Here we search for one setting. What strain along [0001] under uniaxial stress brings the mean nearest-neighbour distance of AlFeBi2O6 (R3) to 1.9967 Å? We accept any result within 0.0004 Å. The runs use Quantum ESPRESSO with PBE. Our choice is limited to 0, +1, +2 and +3 %. Any other setting is outside what we can compute.

We start at 0 %. The result is 2.0050 Å. The first run sat at the edge of the available settings. Its result was too high, so every remaining candidate lies on one side. We try +2 % and get 1.9996 Å. A linear estimate gives about +3.1 %. We pick +3 %, the closest available setting. The run gives 1.9968 Å. That meets the tolerance. No further runs are needed.